Screening crystals of space group P-4m2 that contain copper for a chosen net spin moment per atom

Among 11 crystals of space group P-4m2 that contain copper, I want the one whose net spin moment per atom comes to 0.97 μB within 0.03 μB. The net spin moment per atom is calculated with PBEsol in GPAW, candidate by candidate. The volume per atom of every candidate is known from earlier calculations. I list them here.

```
candidate    volume per atom (Å³)
NbVCo3Cu3                    11.7
Fe2Co2Ni7Cu                  10.6
Co3Ni3CuPt                   11.2
K2MnCdCu2S4                  20.6
V2Cu3Ir3                     12.8
RbVCuN2                      15.8
AlFeCu3Pd3                   13.0
NbCo3Cu3Os                   12.0
NbMnCo3Cu3                   11.7
FeCo3Cu3Mo                   11.4
NbCo3Cu3Ru                   12.0
```

My choice follows earlier results for crystals of space group P-4m2 that contain copper, in which a larger volume per atom mostly came with a smaller net spin moment per atom.

I begin with NbCo3Cu3Os and get 0.38 μB. Too low, so next a crystal with a smaller volume per atom: Fe2Co2Ni7Cu, at 10.6 Å³. It gives 1.03 μB. A straight line through the last two results puts the target at a volume per atom of about 10.7 Å³. Of the candidates left, Co3Ni3CuPt is nearest (11.2 Å³), and it gives 0.90 μB. Stopping the search. The rule I followed, together with the results so far, points to a volume per atom between 10.6 Å³ and 11.2 Å³ for the crystal I am after. I have no untried candidate in that window. Of everything I computed, Fe2Co2Ni7Cu came closest, at 1.03 μB.